The question is which share of Na replaced by Li brings the lattice parameter c of Na2CO3 (C2/m) to 6.0152 Å, within 0.0200 Å. Calculations with PBEsol in Quantum ESPRESSO answer it. The available settings are 0, 25, 75 and 100 %. No others can be run.

At 75 %, the first result is 5.5778 Å. The value is too low, and one run gives no direction. So the next run is at 100 %. It gives 5.3048 Å.

A straight line through the last two runs reaches the target near 35 %. The nearest available setting is 25 %. It gives 5.9446 Å. Right direction, too small a step. The next setting is 0 %. It yields 6.0039 Å. The result lies within the tolerance. No further runs are needed.